This section describes a search for the strain along [001] under uniaxial stress that brings the volume per atom of MgCd2HgTe4 (Cm) to 34.01 Å³, within 0.03 Å³. All runs use PBEsol in GPAW 26.7.0. The set of admissible settings is restricted to -2.4, -1.2, 0, +1.2 and +2.4 %.

The search begins at 0 %, where the result is 33.87 Å³. With the value too low, the relation that stretching a crystal usually gives it more volume determines the side on which to continue. The run at +2.4 % returns 34.13 Å³.

A linear estimate based on the last two results places the target near +1.3 %. The run is made at the closest available setting, +1.2 %, and yields 34.00 Å³. This value agrees with the target of 34.01 Å³ within the tolerance, so no further run is required.